This search goes through 14 aluminium vacancies to find one with a defect formation energy of 7.9 eV within 0.5 eV. The calculations use r2SCAN in the unnamed code, one crystal at a time. The table below gives the outward shift of the neighbours of the candidates, as obtained in earlier calculations.

```
candidate   crystal structure                                                      defect  mean outward shift of neighbours (Å)
Al5Mo                    R-3c        Al vacancy (next to 9 Al and 3 Mo), cell of 47 atoms                                 −0.04
Al2CuAg                  Pmmm                                Al vacancy, cell of 31 atoms                                 −0.06
Zr5Al2C3                 R-3m                                Al vacancy, cell of 29 atoms                                  0.00
ZnAlInSe4                 I-4                                Al vacancy, cell of 34 atoms                                 −0.09
Sr2AlMoO6               Fm-3m                                Al vacancy, cell of 39 atoms                                  0.13
Al2Ga2SnO8               C2/m                                Al vacancy, cell of 38 atoms                                  0.15
TiNbAl6                  C2/m  Al vacancy (next to 8 Al, 3 Nb and 1 Ti), cell of 23 atoms                                 −0.04
Ti3Al5Co4                  Pm                  Al vacancy (site 2 of 5), cell of 23 atoms                                 −0.02
Hf6Al2CN                 C2/m                                Al vacancy, cell of 29 atoms                                 −0.02
ScAlN2                   C2/m                  Al vacancy (site 2 of 2), cell of 23 atoms                                  0.15
Al3NiCu2                 P2/m        Al vacancy (next to 6 Cu and 2 Ni), cell of 23 atoms                                 −0.15
Na7Al3O8                  P-1                  Al vacancy (site 1 of 3), cell of 35 atoms                                  0.30
TiNbAl2Ru4               R-3m                                Al vacancy, cell of 31 atoms                                  0.01
Al13Os4                  C2/m                  Al vacancy (site 4 of 7), cell of 33 atoms                                 −0.10
```

Since earlier results for aluminium vacancies show that a larger outward shift of the neighbours mostly goes with a higher defect formation energy, the outward shift of the neighbours serves as a guide in this search.

A first calculation, for the Al vacancy in Sr2AlMoO6, yields 5.7 eV. Since the value is too low, the next candidate is the Al vacancy in ScAlN2, with a larger outward shift of the neighbours of 0.15 Å. Its result is 8.2 eV. This crystal is the one sought, and the search ends with two runs in total.